The aim is to find the strain along [1-100] under uniaxial stress that brings the density of Co4NiRh (P3m1) to 9.478 g/cm³, within a tolerance of 0.005 g/cm³. The calculations are carried out with PET-OMat-S in UPET 0.3.1. No settings other than 0, +0.75, +1.5 and +2.25 % could be computed in this series.

Starting at 0 %, the calculation yielded 9.514 g/cm³. It is known that stretching a crystal usually lowers its density. As the present value is too high, the search moved to +1.5 %, which gave 9.444 g/cm³. The last two results, joined by a straight line, indicate roughly +0.77 %. At +0.75 %, the closest setting, the result was 9.479 g/cm³. The result agrees with the target of 9.478 g/cm³ within the tolerance, so no further runs are needed. The search took three runs.